Using RPBE in PySCF 2.15.1, we search for the pressure that gives CrB2 (P6/mmm) a net spin moment per atom of 0.473 μB, within 0.006 μB. Before these calculations, the structures were relaxed with a different method, PBE. Calculations were possible only at 0, 4, 8 and 16 GPa.

The search begins at 0 GPa, with a result of 0.536 μB. Our first run used the outermost setting there is, and the value it gave is too high. That leaves just one side to explore, so we move on to 8 GPa, which yields 0.470 μB. With this result inside the tolerance, we can stop the search.